The aim is to find the share of Ge replaced by Hf at which the lattice parameter a of Ge3N4 (Fd-3m) reaches 8.83 Å, to within 0.04 Å. This is determined from calculations with PET-OMat-S+D3(BJ) in UPET. Calculations are available only at 0, 33.3, 66.7, 83.3 and 100 %.

At 0 %, the first calculation gives 8.25 Å. A value below the target from the first run, taken at an end of the range, leaves only one direction open. Next in that direction is 66.7 %, with a result of 8.82 Å. The result is within the tolerance, and no further runs are needed.